# Search over pressure for a wanted mean nearest-neighbour distance in La3Sc2N5 (C2/m)

Runs with MACE-MPA-0+D3(BJ) in MACE are to find the pressure at which the mean nearest-neighbour distance of La3Sc2N5 (C2/m) is 2.3329 Å, within 0.0008 Å. Only 0, 1.5, 3 and 6 GPa are available as settings.

The first setting, 6 GPa, gives 2.3204 Å.
The value is too low. Since pressure usually brings the atoms closer together, the next setting is 1.5 GPa, which gives 2.3330 Å.
That meets the target of 2.3329 Å within tolerance after two runs. Search complete.
An interpolation between runs puts exactly 2.3329 Å at about 1.54 GPa.